We look for the pressure that brings the lattice parameter a of GeSnTeS (P4/mmm) to 4.081 Å, to within 0.008 Å, calculating with r2SCAN in VASP. Only the settings 0, 2, 4 and 8 GPa were available for the calculations.

The first run, at 0 GPa, gives 4.248 Å.

The value so far is too high. Since pressure usually shortens the lattice parameters, the next setting should lie on the side that corrects this, so we try 4 GPa, which gives 4.152 Å.

Going by a straight line through the last two runs, the target lies at about 7.0 GPa. So the next run is at 8 GPa, the nearest possible setting, which gives 4.080 Å.

That is close enough to the target of 4.081 Å, and the search stops after three runs.

Below is the full list of runs from this part of the work, in chronological order.

```
pressure (GPa)  a (Å)
0               4.248
4               4.152
8               4.080
```